The task is to find the strain along [100] under uniaxial stress at which the density of HfTi2CN2 (Imm2) reaches 8.408 g/cm³, within 0.005 g/cm³. PBEsol calculations in SIESTA provide the answer. The setup permits calculations at -1, -0.5, 0, +0.5 and +1 % and at no other settings.

We start at 0 % and obtain 8.387 g/cm³. The current result is too low, and stretching a crystal usually lowers its density. The search therefore tries −0.5 % next and obtains 8.411 g/cm³. That result meets the tolerance, and the search ends after two runs. Exactly 8.408 g/cm³ falls at approximately −0.437 % when we interpolate between runs.